Task: among 8 crystals of two elements, find one with a density of 4.0 g/cm³ ± 0.3 g/cm³. Each candidate is calculated separately with AM05 in Quantum ESPRESSO 7.5. The mean atomic mass of each candidate, known beforehand, is listed below.

```
candidate,structure,mean atomic mass (u)
Li2S,antifluorite,15.31
ZrSe2,P4_2/nmc,83.06
Bi7Sb,R3m,198.08
PbO2,Pa-3,79.73
Ta3Au,Pm-3n,184.95
TiO2,fluorite,26.62
BaTe,rock salt,132.47
SiC,wurtzite,20.05
```

In earlier results for crystals of two elements, mean atomic masses and densities mostly rise together: a higher mean atomic mass, a higher density. The selection follows this trend.

First run: PbO2, giving 10.2 g/cm³. Too high, so next comes a crystal with a lower mean atomic mass: Li2S, at 15.31 u. It gives 1.7 g/cm³. The linear estimate is a mean atomic mass of about 32.74 u. Of the remaining candidates, TiO2 comes closest with 26.62 u, and it gives 4.9 g/cm³. A straight line through the last two results gives a target mean atomic mass of about 23.44 u. SiC, at 20.05 u, is the closest one left and yields 3.2 g/cm³. Outcome after four runs: no hit. The expected range for the mean atomic mass is 20.05 u to 26.62 u, and no candidate left untried lies in it. The value for SiC came closest, at 3.2 g/cm³.